# The electron affinity of ZnS (wurtzite) as a function of thickness of a film with (10-10) faces

Using LDA in GPAW 26.7.0, we search for the thickness of a film with (10-10) faces that gives ZnS (wurtzite) an electron affinity of 3.797 eV, within a tolerance of 0.007 eV. Keep in mind that the runs are limited to 6.5, 9.7, 13 and 16.2 Å.

We start at 6.5 Å and get 3.729 eV.

We started at the edge of the range and landed too low. From here the search can only go one way, so we try 9.7 Å. This gives 3.798 eV.

That is within the tolerance, so the search ends here after two runs.